Using VASP with PBEsol, I determine at which biaxial strain in the (0001) plane the mean nearest-neighbour distance of GaAuTeSe (R3m) is 2.500 Å, to within 0.001 Å. The protocol allows runs at -0.5, 0, +0.5 and +1 % and at no other settings.

I start at -0.5 %. The result is 2.496 Å.

So far the value is too low. It is known that stretching a crystal usually moves its atoms apart. I therefore choose +0.5 % as the next setting and obtain 2.504 Å.

Drawing a straight line through the last two runs puts the target at roughly 0.00 %. I take 0 %, the nearest available, and get 2.500 Å.

The result lies within the tolerance. I end the search after three runs.

Below, the runs described in this protocol are given in the order in which I made them.

```
strain (%)	mean nearest-neighbour distance (Å)
-0.5	2.496
0.5	2.504
0	2.500
```